Which of the point defects in crystals that contain selenium reaches a target change in volume per atom

The question is which of 10 point defects in crystals that contain selenium has a change in volume per atom of −0.829 %, to within 0.070 %. We answer it with PBE+D3(BJ) calculations in GPAW, one candidate at a time. Earlier calculations report the distance to the site's neighbours of all candidates, and the table below summarises these values.

| candidate | crystal structure | defect | mean distance to neighbours (Å) |
|---|---|---|---|
| W2Mo2Te3Se5 | P3m1 | V-doped, cell of 36 atoms | 2.57 |
| MoSeS | P-3m1 | Sb-doped, cell of 24 atoms | 2.75 |
| TiSnSe4 | P-3m1 | 6.25% Bi | 3.08 |
| Mo2Se3S | P3m1 | Nb-doped, cell of 24 atoms | 2.55 |
| BiSe | P-3m1 | S-doped, cell of 36 atoms | 2.78 |
| Ga8Se5S3 | P3m1 | Zn-doped, cell of 48 atoms | 2.43 |
| NbSeS | P-3m1 | Cl-doped, cell of 24 atoms | 2.56 |
| TaSnSe4 | P-3m1 | Al-doped, cell of 24 atoms | 2.55 |
| ZrSnSe3S | P3m1 | Cl-doped, cell of 24 atoms | 2.70 |
| InSe | P-6m2 | 6.25% Bi | 2.88 |

For point defects in crystals that contain selenium, earlier results link a larger distance to the site's neighbours to a larger change in volume per atom in most cases, which directs the search. For V-doped W2Mo2Te3Se5, the first candidate, we obtain a change in volume per atom of −0.368 %. To bring the value down, we select Zn-doped Ga8Se5S3, whose distance to the site's neighbours of 2.43 Å is smaller, and obtain −0.847 %. The result identifies this crystal as the one sought.